Among 15 crystals of space group P31m, the one with a density of 4.59 g/cm³, within 0.10 g/cm³, was sought by calculating one candidate after another with PET-OMat-S in UPET. For every candidate, the table below gives the mean atomic mass, which was known beforehand.

```
candidate      mean atomic mass (u)
Zn6SeS5                       52.63
Sc2Al3InN6                    30.81
Ga5InAs3P3                    65.09
Ga5InN6                       45.62
Cd6TeSe2S3                    88.02
Mg3Zn3TeSe3S2                 58.14
GaIn5N6                       60.66
Cd12TeSe2S9                   80.13
Hf5NbC3                      113.49
Zn3Si2GeC3S3                  38.10
ScAl2Ga3N6                    32.68
MgCd3Co2O6                    47.95
Al6AsP2N3                     28.40
Na2Cu3AgCl6                   46.43
Sc3Al2InN6                    32.31
```

Earlier results for crystals of space group P31m show that those with a higher mean atomic mass mostly have a higher density, and this guided the choice of candidates. The search begins with Cd6TeSe2S3, which gives a density of 5.05 g/cm³. Since the result lies above the target, the next candidate has a lower mean atomic mass. It is Cd12TeSe2S9, at 80.13 u, and it gives 4.83 g/cm³. From a straight line through the last two results, the target should lie at a mean atomic mass of about 71.52 u. Among the remaining crystals, Ga5InAs3P3, at 65.09 u, is closest and gives 4.66 g/cm³. That matches 4.59 g/cm³ within the tolerance, so this crystal is the one being looked for.